Target: a lattice parameter c of 18.7754 Å for GaAlP2 (R3m), give or take 0.0400 Å. The setting to find is the pressure. Calculations are done with PET-OMat-S in UPET. The available settings are 0, 1.5, 3 and 6 GPa. There are no runs at any other setting.

The first calculation, at 0 GPa, yields 19.0706 Å.

We know that pressure usually shortens the lattice parameters. With the current value too high, that points to 1.5 GPa, and the run there gives 18.9542 Å.

On a straight line through the last two results, the target sits at about 3.8 GPa. At 3 GPa, the nearest setting, we get 18.8464 Å.

Right direction, too short a step. So we go on to 6 GPa, which gives 18.6529 Å.

Between 3 GPa and 6 GPa there is no further setting, and the target of 18.7754 Å lies between their results. Neither is close enough. The nearest is 3 GPa with 18.8464 Å, and a straight line through the two results crosses 18.7754 Å at about 4.1 GPa.